The question was at which strain along [100] under uniaxial stress the density of Ge3SnO8 (C2/m) comes to 6.448 g/cm³, within 0.005 g/cm³. I answered it by calculations with r2SCAN in VASP. Please keep in mind that the runs are restricted to -2, -1, 0, +1 and +2 %.

At -2 %, the first calculation gave 6.473 g/cm³.

It is known that stretching a crystal usually lowers its density. As the value was too high, the next run used -1 %, and the result was 6.448 g/cm³. With this result the target is met within the tolerance, after two runs.